GaAs (zinc blende): reaching a target maximum zone-centre vibration frequency by varying the share of As replaced by P

Search for GaAs (zinc blende): at what share of As replaced by P is the maximum zone-centre vibration frequency equal to 309 cm⁻¹, within 20 cm⁻¹? Each run is a PBE+D3(BJ) calculation in GPAW 26.7.0. Runs are available only at 0, 25, 50, 75 and 100 %.

The search starts at 75 %. The result is 360 cm⁻¹. The result is too high. One point does not give a direction. So the next run is at 50 %, giving 354 cm⁻¹. The value moved the right way, not far enough. Going on to 0 % gives 269 cm⁻¹. A straight line through the two latest runs meets the target at about 24 %. At 25 %, the nearest setting, the run gives 346 cm⁻¹. Settings 0 % and 25 % bracket the target of 309 cm⁻¹. Both miss the tolerance. 25 % comes closest, with 346 cm⁻¹. The target would be reached at about 13 % on a straight line between them.